## Which strain along [100] under uniaxial stress gives WSnO5 (Pm) the wanted transverse strain

At which strain along [100] under uniaxial stress does WSnO5 (Pm) have a transverse strain of -0.245 %, within 0.060 %? The calculations below, done with PBE in CP2K 2026.2, answer this. The available settings for runs are -2.4, -1.2, +1.2 and +2.4 %, and no others.

I started at -1.2 %, which gives 0.325 %.

The value so far is too high. Since a crystal that is stretched in one direction usually shrinks across it, the next run was +1.2 %, which gave -0.260 %.

The target is met at +1.2 %, with -0.260 %, after two runs in total.